### Adjusting the biaxial strain in the (0001) plane to set the mean nearest-neighbour distance of WMo2Te2Se2S2 (P3m1)

The search concerned WMo2Te2Se2S2 (P3m1): at which biaxial strain in the (0001) plane would its mean nearest-neighbour distance be 2.5856 Å, within 0.0009 Å? It was carried out with rVV10 in VASP 6.6.1. Only the settings -3, -2, -1 and 0 % were open to calculation.

The first run, at 0 %, gave 2.5987 Å. The value obtained so far was too high. Since stretching a crystal usually moves its atoms apart, the next run used -2 %, which gave 2.5859 Å. It fell within the tolerance, so the search stopped at this point.